We want to find, among 12 crystals that contain potassium, a crystal whose longitudinal speed of sound is 2.840 km/s, allowing 0.100 km/s. The longitudinal speed of sound is calculated for one candidate after another with PBEsol in the unnamed code.

The table below gives the mean nearest-neighbour distance of the candidates, as found in earlier calculations.

```
candidate         structure  mean nearest-neighbour distance (Å)
KNaNb2O6                R3m                                2.046
KMnAgCl6               P312                                2.405
KLaMoO4              P4/nmm                                2.127
KNaAl2Te4              I422                                2.841
KAgO                 I4/mmm                                2.244
K4I2BrCl             I4/mmm                                3.517
CsK3F4                Pm-3m                                2.767
CsKTl2O2                P-1                                2.484
KLi2AsO4              I-42m                                1.908
ThK2F6                P-62m                                2.396
KMnF3      cubic perovskite                                2.254
K2MgZnF6              Fm-3m                                2.165
```

For crystals that contain potassium, earlier results suggest that where the mean nearest-neighbour distance is larger, the longitudinal speed of sound is mostly lower. That points us toward the next candidate. We start with KNaNb2O6, which gives 6.330 km/s. That is too high, so we turn to a crystal with a larger mean nearest-neighbour distance: KNaAl2Te4, whose mean nearest-neighbour distance is 2.841 Å. It gives 3.056 km/s. The result exceeds the target. Next comes K4I2BrCl, with a larger mean nearest-neighbour distance of 3.517 Å, and it gives 2.925 km/s. The search is complete after three runs, since this crystal meets the requirement.